Using PBEsol in VASP, we calculate the lattice parameter c of SnO2 (C2/m) at several settings of the share of Sn replaced by Zr, looking for the one that gives 6.965 Å within 0.010 Å. Runs are available at 0, 25, 50, 75 and 100 % and at no other settings.

Our starting point is 75 %, which gives 7.014 Å. Since the value is too high and one run gives no direction, we probe at 100 %. This gives 7.030 Å. Wrong way. The next run goes to the other side, at 50 %, and yields 6.971 Å. This lies within the tolerance, so we are done.